**Biaxial strain in the (0001) plane needed for a chosen density of states near the Fermi level in NbWTe4 (P-6m2)**

For NbWTe4 (P-6m2), I need the biaxial strain in the (0001) plane that brings the density of states near the Fermi level to 0.73 states/eV per atom, within 0.01 states/eV per atom. The runs use PBEsol in GPAW. Before computing the values, I relaxed the structures with rev-vdW-DF2. My choice is limited to -3, -2, -1 and 0 %.

Starting point 0 %. Result: 0.58 states/eV per atom. I started at one end of the available settings and the value was too low. Every remaining setting lies on one side. With -1 % the value is 0.62 states/eV per atom. A linear estimate gives about -3.7 %. I take -3 %, the nearest setting, and get 0.73 states/eV per atom. This result is within the tolerance, so no further runs are needed.